Finding the pressure that gives Na3SbAs2Cl2 (Fmm2) a target lattice parameter c

Calculations with PBEsol in VASP 6.6.1 are used to find out at which pressure the lattice parameter c of Na3SbAs2Cl2 (Fmm2) equals 6.474 Å, to within 0.020 Å. No run can be made at settings other than 0, 1.5, 3, 4.5 and 6 GPa.

Starting at 0 GPa, the calculation returns 6.920 Å. Because pressure usually shortens the lattice parameters, and the value so far is too high, the workflow moves to 1.5 GPa. This run gives 6.752 Å. A linear estimate from the last two results places the target near 4.0 GPa. The next run is therefore at 4.5 GPa, the closest setting available, and it gives 6.553 Å. A straight line through the last two runs reaches the target at about 5.7 GPa. The nearest available setting is 6 GPa, which gives 6.479 Å. With this result inside the tolerance, the workflow stops, having used four runs in total.